Worked exercise: from a list of 9 crystals that contain tungsten, identify one with a formation energy of -0.62 eV/atom, give or take 0.06 eV/atom. The calculations use PBE in CP2K and are done one by one. Each candidate's mean atomic mass is available in advance, and the values are set out below.

```
candidate           mean atomic mass (u)
WSiO4 (Cmmm)                        46.0
W3MoC4 (Amm2)                       86.9
TiNbW3N5 (P3m1)                     76.2
Ti2WMoCN (Pmm2)                     66.9
WMo2TeO12 (I4mm)                    43.5
WMo3N4 (P-6m2)                      66.0
WO2 (P2_1/c)                        71.9
W2Mo2Si5Ge3 (Amm2)                  76.5
Hf2WMoSi8 (C222)                    71.8
```

Previous results for crystals that contain tungsten suggest that a higher mean atomic mass generally accompanies a higher formation energy. The choice of candidate is guided by this.

The search opens with WSiO4, which gives -2.16 eV/atom. The result is below the target. The next candidate should have a higher mean atomic mass, and W2Mo2Si5Ge3, at 76.5 u, gives -0.20 eV/atom. A straight line through the last two results puts the target at a mean atomic mass of about 70.0 u. Of the candidates left, Hf2WMoSi8 (71.8 u) comes nearest, and it gives -0.40 eV/atom. From a linear estimate, a mean atomic mass of about 66.6 u should hit the target. Of the remaining crystals, Ti2WMoCN is closest at 66.9 u, and its result is -0.62 eV/atom. With this result we have found the crystal sought, and the search ends.